# How the share of Hf replaced by Zr sets the mean nearest-neighbour distance of HfO2 (Pbca)

We want to find the share of Hf replaced by Zr at which the mean nearest-neighbour distance of HfO2 (Pbca) reaches 2.1091 Å, within 0.0010 Å. To answer this, we run SevenNet-l3i5 calculations in SevenNet 0.13.0. For this question, results are available only for 0, 25, 50, 87.5 and 100 %.

At 100 %, the first calculation yields 2.1374 Å. Too high at the first, end-of-range setting. That leaves settings on one side only. The next, 50 %, gives 2.1186 Å. A linear estimate from the last two runs points to about 25 %. The nearest setting we can use is 25 %, and it gives 2.1097 Å. This is within the tolerance, so the search ends here.